Out of 16 crystals that contain lead, we look for one with a mean nearest-neighbour distance of 2.27 Å, within 0.04 Å, and compute the mean nearest-neighbour distance one candidate at a time with PBEsol in the unnamed plane-wave code.

For each candidate, the mean atomic mass is already known. Here it is:

| candidate | structure | mean atomic mass (u) |
|---|---|---|
| Li2PbO2 | P2_12_12_1 | 50.6 |
| TiNi4PbO8 | F-43m | 44.1 |
| YPt2PbP | P4/nmm | 143.4 |
| PbSeS | P4/mbm | 106.1 |
| FePb | P2_13 | 131.5 |
| ZrTiPb2O6 | I4mm | 64.9 |
| Pb2TeSe | Pmmn | 155.2 |
| CaHf2PbO6 | Imm2 | 70.0 |
| ZrTi2Pb3O9 | P4mm | 63.5 |
| Sr2ZrPbO6 | Fm-3m | 57.0 |
| Ba2Hf3PbO9 | P4/mmm | 77.4 |
| Ca3La3CdPb | R-3m | 107.1 |
| BaPbO3 | cubic perovskite | 78.5 |
| CdAg5Pb2 | Pmm2 | 133.3 |
| CuPb2TeO6 | I4/m | 70.2 |
| Pb4Se3S5 | Cm | 102.2 |

If we look at earlier results for crystals that contain lead, a higher mean atomic mass mostly comes with a larger mean nearest-neighbour distance. We choose the next candidate with that in mind. We try FePb first and find 2.72 Å. The result is above the target, so we go for a lower mean atomic mass. With Pb4Se3S5, at 102.2 u, we get 2.71 Å. That lands too high. We choose CaHf2PbO6, which has a lower mean atomic mass of 70.0 u, and get 2.14 Å. A straight line through the last two results puts the target at a mean atomic mass of about 77.3 u. Of the crystals left, Ba2Hf3PbO9 comes nearest, at 77.4 u, and gives 2.24 Å. That is the one we want, so we stop the search after four runs.